Biaxial strain in the (001) plane as a control on the minimum direct gap of SnSiO4 (Cmmm)

The aim here is to find the biaxial strain in the (001) plane at which SnSiO4 (Cmmm) attains a minimum direct gap of 1.885 eV, to within 0.030 eV. The minimum direct gap is computed with PBE+D3(BJ) in CP2K 2026.2. No settings other than -3, -2, -1 and 0 % were considered in the runs.

We begin at 0 %, where the calculation yields 1.699 eV. With the extreme setting already giving too low a value, the search can only proceed in one direction. The next run therefore uses -2 %, and the value it gives is 2.042 eV. A linear estimate from the last two results places the target near -1.1 %. We therefore run at -1 %, the closest available setting, and obtain 1.867 eV. With the result now inside the tolerance, the search ends. It required three runs in all.

For reference, all of these runs are collected in the following table in the order they were made.

| strain (%) | minimum direct gap (eV) |
|---|---|
| 0 | 1.699 |
| -2 | 2.042 |
| -1 | 1.867 |